## On the pressure needed for a given minimum direct gap in WSiGeO6 (P2)

To find the pressure that brings the minimum direct gap of WSiGeO6 (P2) to 2.40 eV within 0.02 eV, runs with LDA in GPAW 26.7.0 are made at several settings. Prior to the calculations, rev-vdW-DF2 was used to relax the crystal structures. Runs could be performed at 0, 3, 6 and 9 GPa and at no other settings.

Starting at 0 GPa, the value obtained is 2.74 eV. With the first run placed at the extreme end of the range and its result too high, the search could only move in one direction. 3 GPa was therefore tried next, giving 2.54 eV. Drawing a straight line through the last two results puts the target near 5.1 GPa, so the next run is at 6 GPa, the closest setting available. It gives 2.46 eV. A straight line through the last two runs reaches the target at about 8.2 GPa. The nearest available setting is 9 GPa, which gives 2.40 eV. The result falls within the tolerance, which concluded the search.